### Searching crystals that contain lanthanum for a target band gap

The target is a band gap of 2.13 eV, with a tolerance of 0.10 eV, among 12 crystals that contain lanthanum. Each candidate is calculated in turn with MS2 in VASP. Before these calculations, the crystal structures had been relaxed with r2SCAN. For each candidate, the table gives the mean atomic mass, which is known beforehand.

\begin{tabular}{lrr}
\hline
candidate & structure & mean atomic mass (u) \\
\hline
La2SO2 & P-3m1 & 68.38 \\
LaCuTe2 & R-3m & 114.41 \\
La3Au3As4 & I-43d & 130.73 \\
LaNi2Sn2 & I4/mmm & 98.74 \\
LaCuSe2 & R-3m & 90.10 \\
La4BiSbO4 & P4/nmm & 95.04 \\
LaYTaNbO8 & P2 & 52.47 \\
LaPd2Ge2 & I4/mmm & 99.40 \\
LaCuS2 & R-3m & 66.64 \\
LaCoGe2 & Cmcm & 85.78 \\
NaLaSn2O6 & P4/mmm & 49.53 \\
LaCuO2 & R-3m & 58.61 \\
\hline
\end{tabular}

Among crystals that contain lanthanum, a higher mean atomic mass has mostly gone with a smaller band gap in earlier results, and the search uses this as a guide.

1. The first candidate is La2SO2, and its band gap comes out as 3.28 eV.
2. Too high. The search turns to LaCuSe2, whose mean atomic mass of 90.10 u is higher, and finds 2.14 eV.

With this result, the search has found its crystal.